The question is which of 10 films with (11-20) faces reaches an ionisation energy of 5.441 eV, with a tolerance of 0.050 eV. LDA calculations in CP2K test one candidate at a time. Before these calculations, all structures had been relaxed with PBE. Earlier calculations give the band gap of each candidate, as listed below.

| candidate | crystal structure | film | band gap (eV) |
|---|---|---|---|
| Al2Ga2SbAs3(11-20) | R3m | 4.2 Å | 1.6 |
| K4ZnP2(11-20) | R-3m | 14.1 Å | 0.4 |
| AlP(11-20) | wurtzite | 11.7 Å | 1.8 |
| Zn5Te2Se2S(11-20) | R3m | 6.2 Å | 1.8 |
| InAlSb2(11-20) | P3m1 | 4.5 Å | 1.5 |
| CdSiAs2(11-20) | R3m | 4.2 Å | 1.0 |
| Cd4HgS5(11-20) | R3m | 8.4 Å | 1.3 |
| ZnS(11-20) | R3m | 3.8 Å | 3.0 |
| Al2Ga3Sb3As2(11-20) | R3m | 6.4 Å | 0.2 |
| Al2Ga2PN3(11-20) | P3m1 | 8.3 Å | 0.7 |

Among films with (11-20) faces, a larger band gap mostly goes with a higher ionisation energy, according to earlier results. The choice of candidate follows this.

First up is Zn5Te2Se2S(11-20), with a result of 5.663 eV. The result is too high. Next is Al2Ga2SbAs3(11-20), whose band gap is smaller at 1.6 eV, and it gives 5.426 eV. Al2Ga2SbAs3(11-20) meets the target with 5.426 eV, after two runs.